The question to be answered is at which pressure the lattice parameter c of VMnAs2Br2 (Pm) reaches 6.0342 Å, within 0.0020 Å. It is answered by calculations with PBEsol in VASP. Only a limited set of settings is available for the calculations, namely 0, 0.5, 1 and 1.5 GPa.

At 0 GPa, the calculation yields 6.0798 Å. It is known that pressure usually shortens the lattice parameters. With the current value too high, the setting is therefore moved to 0.5 GPa, and 6.0654 Å is obtained. If the last two points are joined by a straight line, the target is met at roughly 1.58 GPa. At 1.5 GPa, the nearest setting that can be used, the result is 6.0356 Å. The required value, 6.0342 Å, is reproduced within the tolerance, and the search is concluded.

The runs are collected in the following table, in the order in which they were made.

```
pressure (GPa)   c (Å)
0               6.0798
0.5             6.0654
1.5             6.0356
```